For GeSnPbC (P-4m2), at which biaxial strain in the (001) plane does the mean nearest-neighbour distance come to 2.4410 Å within 0.0008 Å? This is settled by PBE+D3(BJ) calculations in CP2K. Only -2.4, -1.6, -0.8 and 0 % are on offer as run settings.

First run at −2.4 %: 2.4256 Å. Current result too low. Physically, stretching a crystal usually moves its atoms apart. That points towards −0.8 %, which returns 2.4354 Å. On a straight line through the last two results, the target would lie at about +0.11 %. The nearest setting to hand is 0 %. It gives 2.4412 Å. Inside the tolerance, so no further runs are needed. Three runs in all.